### Finding the strain along [0001] under uniaxial stress that gives LaYAl2O6 (R32) a target volume per atom

We look for the strain along [0001] under uniaxial stress that brings the volume per atom of LaYAl2O6 (R32) to 10.61 Å³, with a tolerance of 0.01 Å³. Each run uses MACE-MPA-0 in MACE 0.3.16. For this task, you pick your runs from -3, -2, -1 and 0 % and from nothing else.

Run one uses 0 % and returns 10.82 Å³. So far the result is too high. We know that stretching a crystal usually gives it more volume. This tells us which side to search, and the next run uses -1 %, which gives 10.75 Å³. A linear estimate from the last two runs points to about -3.0 %. You take the closest setting, -3 %, and get 10.61 Å³. The value is within the tolerance, and the search ends after three runs.

The following table gathers the runs described above, in the order in which they ran.

```
strain (%),volume per atom (Å³)
0,10.82
-1,10.75
-3,10.61
```